The target is a minimum optical phonon frequency of 83.30 cm⁻¹ for Si3Ge (P3m1), within 0.60 cm⁻¹, and the variable to adjust is the strain along [0001] under uniaxial stress. Each run was a calculation with PBEsol in VASP. For this part of the report, the only settings that could be modelled were -1.6, -0.8, 0, +0.8 and +1.6 %.

A first run was made at 0 %, and the result is 80.54 cm⁻¹. This is too low, and one run does not show which way to go, so a second run was made at +1.6 %. It gives 86.20 cm⁻¹.

A linear estimate based on the last two runs gives about +0.78 %. The nearest available setting is +0.8 %, and there the result is 83.52 cm⁻¹. As this falls within the tolerance, no further runs were needed.